Search for the pressure at which MgGeO3 (R-3) reaches a target longitudinal speed of sound

For MgGeO3 (R-3), the pressure is varied until the longitudinal speed of sound comes within 0.03 km/s of 8.57 km/s, with each setting calculated in VASP at the PBEsol level. No setting other than 0, 4, 8 and 12 GPa can be used in a run.

At 0 GPa, a value of 7.95 km/s is obtained in the first run. Because the first run was placed at the end of the available range and its value was too low, the search is restricted to the settings on one side. The next run uses 8 GPa, and 8.39 km/s is obtained. The last two runs are joined by a straight line, which meets the target at roughly 11.3 GPa. A run at 12 GPa, the nearest available setting, yields 8.57 km/s. This is within the tolerance around the target of 8.57 km/s, and the search is ended after three runs.

The table below lists each run described above, in the order of execution.

| pressure (GPa) | longitudinal speed of sound (km/s) |
|---|---|
| 0 | 7.95 |
| 8 | 8.39 |
| 12 | 8.57 |